Aim of this series: pick out, from 11 films with (11-20) faces that contain sulfur, a crystal with an ionisation energy of 4.12 eV within 0.07 eV, calculating one candidate at a time with PBEsol in VASP 6.6.1. Before these runs, the structures had been relaxed using PBE.

The table below records the band gap of the candidates, taken from earlier calculations.

| candidate | crystal structure | film | band gap (eV) |
|---|---|---|---|
| CdPbTeS(11-20) | R3m | 4.3 Å | 2.111 |
| Li2Ga2Se3S(11-20) | – | 8 Å, S at the surface | 1.357 |
| CdPbSeS(11-20) | R3m | 8.3 Å | 1.398 |
| Pb2SeS(11-20) | R-3m | 4.3 Å | 1.637 |
| BaAg2S2(11-20) | P-3m1 | 8.8 Å | 1.007 |
| ZnBe3Te2S2(11-20) | R3m | 9.6 Å | 1.714 |
| ZnS(11-20) | R3m | 7.7 Å | 2.485 |
| CdHgS2(11-20) | R3m | 8.4 Å | 1.086 |
| KTiS2(11-20) | R-3m | 3.7 Å | 0.237 |
| Al2CS(11-20) | R3m | 3.5 Å | 1.835 |
| SnPbSeS(11-20) | R3m | 8.5 Å | 1.012 |

Guide for the choice: in earlier results for films with (11-20) faces that contain sulfur, those with a larger band gap mostly also had a higher ionisation energy.

The search began with CdPbTeS(11-20). Result: 5.32 eV. The last result was above the target. Next was CdHgS2(11-20), chosen for its smaller band gap of 1.086 eV, and it gave 5.85 eV. CdHgS2(11-20) went the wrong way, against the rule of thumb. The band gap evidently did not decide the result alone. Continued. Result too high. Moved to a smaller band gap with KTiS2(11-20) (0.237 eV): 3.38 eV. The last result was below the target. Next was BaAg2S2(11-20), chosen for its larger band gap of 1.007 eV, and it gave 4.13 eV. That matched the target of 4.12 eV within the tolerance, and the search among crystals stopped here.